Search over strain along [010] under uniaxial stress for a given mean nearest-neighbour distance of B3PN2 (Cm)

For B3PN2 (Cm), we look for the strain along [010] under uniaxial stress at which the mean nearest-neighbour distance equals 1.6497 Å within a tolerance of 0.0005 Å. The answer is found by running GFN1-xTB calculations in tblite 0.8.0 at several settings. Calculations in this data set can be run only at -2.4, -1.2, 0, +1.2 and +2.4 %, and no intermediate settings are available.

At 0 %, the starting point, the calculation yields 1.6519 Å. The value so far was too high, and since stretching a crystal usually moves its atoms apart, the search moved to -1.2 %, which gave 1.6495 Å. This is within the tolerance of the target, so the search ended here after two runs. An interpolation between the runs places the setting for exactly 1.6497 Å at about -1.10 %.